Among 10 sheets that contain tellurium, the workflow seeks one with an electron affinity within 0.04 eV of 4.19 eV, calculating the electron affinity with HSE06@PBE in GPAW for one candidate at a time. Structure relaxation was done separately, with rev-vdW-DF2. Earlier calculations give the band gap of each candidate:

```json
[
  {"candidate": "Ge2Bi3SbTe8", "form": "single layer", "band gap (eV)": 1.3},
  {"candidate": "GeBi2Te4", "form": "parallel, Te over Te", "band gap (eV)": 1.3},
  {"candidate": "Ge2TeSe", "form": "single layer", "band gap (eV)": 0.9},
  {"candidate": "GeSnSb4Te8", "form": "single layer", "band gap (eV)": 0.9},
  {"candidate": "MoTe2", "form": "turned 180°, Te over a hollow", "band gap (eV)": 1.5},
  {"candidate": "Sb4Te5Se", "form": "single layer", "band gap (eV)": 1.0},
  {"candidate": "WMoTe3Se", "form": "2 layers", "band gap (eV)": 1.4},
  {"candidate": "GeTe", "form": "single layer", "band gap (eV)": 0.5},
  {"candidate": "WTe2", "form": "parallel, Te over Te", "band gap (eV)": 1.5},
  {"candidate": "SnBiSbTe4", "form": "2 layers", "band gap (eV)": 0.7}
]
```

Earlier results for sheets that contain tellurium indicate that those with a larger band gap mostly have a smaller electron affinity, and the search uses this.

The first candidate is GeTe, with an electron affinity of 4.40 eV. Too high. A candidate with a larger band gap is next, SnBiSbTe4 (0.7 eV), which gives 4.19 eV. This crystal is the match, found after two runs.